At which pressure does the lattice parameter c of ThBi2 (P4/nmm) come to 9.23 Å, within 0.01 Å? Calculations with r2SCAN+SOC in the unnamed plane-wave code answer this. Results are available for 0, 1, 2 and 4 GPa, and nowhere in between.

Starting at 0 GPa gives a value of 9.34 Å. So far the result is too high, and pressure usually shortens the lattice parameters. This points to 2 GPa as the next setting. It gives 9.23 Å. Since this lies within the tolerance of the target, no further runs are needed.